### Screening of crystals of three elements for a chosen value of the Debye temperature

Which of 10 crystals of three elements reaches a Debye temperature of 491.8 K within 10.0 K? I address this with r2SCAN+rVV10 calculations in the unnamed code, one candidate after another.

The following table lists the mean atomic mass of all candidates, which is known beforehand.

```
candidate     structure  mean atomic mass (u)
YNiSb      half-Heusler                  89.8
Cr2CdS4          spinel                  49.2
BaSr3Si8            R32                  52.1
ScTaO4             Pnc2                  48.3
WPbSe4           I4_1/a                 117.8
GaAlAs2           P-4m2                  61.6
PbSeO3           P2_1/m                  66.8
Sc3AlN4            Pmmm                  27.2
GaAlSb2           P-4m2                  85.1
Ca4Bi2O          I4/mmm                  84.9
```

Since earlier results for crystals of three elements mostly pair a higher mean atomic mass with a lower Debye temperature, I use the mean atomic mass to pick which candidate to try.

I start with Ca4Bi2O, whose Debye temperature comes out as 282.0 K.

With the result below the target, I move to GaAlAs2, whose mean atomic mass of 61.6 u is lower. The calculation gives 372.6 K.

From a linear estimate based on the last two results, I expect the target near a mean atomic mass of 30.9 u. The nearest remaining candidate is Sc3AlN4, at 27.2 u, which yields 945.5 K.

A straight line through the last two results puts the target at a mean atomic mass of about 54.4 u. Of the remaining candidates, BaSr3Si8 (52.1 u) comes closest and gives 368.3 K.

Drawing a straight line through the two most recent results, I place the target at a mean atomic mass of about 46.8 u. Among those left, ScTaO4 (48.3 u) lies nearest and gives 497.7 K.

I therefore take this crystal as the one I was looking for, since its result meets the target within the tolerance. In total I made five runs.